### Screening crystals of space group P321 for a target density

This study searches among 14 crystals of space group P321 for one with a density of 9.67 g/cm³, to within 0.30 g/cm³, calculating candidates one by one with PBEsol in VASP 6.6.1.

For all candidates, the mean atomic mass is known in advance, as shown below.

| candidate | mean atomic mass (u) |
|---|---|
| LiAg2O6 | 35.41 |
| CaH12I2O6 | 19.14 |
| LiAg2H6 | 25.41 |
| Ta5NbCo2S12 | 75.01 |
| CaH12Br2O6 | 14.67 |
| Ta3NbV2N6 | 68.47 |
| TaNbC2 | 74.47 |
| LiIn2H6 | 26.96 |
| SiGeO4 | 27.45 |
| LiAu2H6 | 45.21 |
| Co3Ni3N2 | 47.61 |
| HfTiO2 | 64.59 |
| Si2GeSnO8 | 31.29 |
| TaNbN2 | 75.47 |

Previous work on crystals of space group P321 indicates that a higher mean atomic mass usually accompanies a higher density. This relation helps decide which candidate to try next. We begin with TaNbN2, for which the calculation gives 11.15 g/cm³. Since the last result is too high, HfTiO2 is chosen next for its lower mean atomic mass of 64.59 u. The calculation gives 9.59 g/cm³. This crystal is therefore the one that was looked for, and the search ends here.